Searching crystals with the zinc-blende structure for a given Debye temperature

Here the aim is to find, among 15 crystals with the zinc-blende structure, one with a Debye temperature of 266 K, within 20 K. The calculations use r2SCAN in VASP 6.6.1 and cover one candidate at a time.

The mean atomic mass is already known for all candidates. It is given in the table below.

| candidate | mean atomic mass (u) |
|---|---|
| MgSe | 52 |
| GeC | 42 |
| HgTe | 164 |
| TiN | 31 |
| BeSe | 44 |
| SrO | 52 |
| CdO | 64 |
| ScN | 29 |
| BeS | 21 |
| MnSe | 67 |
| HgS | 116 |
| MgS | 28 |
| CdTe | 120 |
| TlAs | 140 |
| GaP | 50 |

Earlier results for crystals with the zinc-blende structure show that those with a higher mean atomic mass mostly have a lower Debye temperature. This guides the choice.

First, ScN is calculated. The result is 512 K. The value is too high. So the search moves to a higher mean atomic mass. The next candidate is CdO (64 u), which gives 207 K. This falls short of the target. The next crystal, MgSe, has a lower mean atomic mass of 52 u. Its result is 264 K. The result for MgSe is 264 K. This meets the target.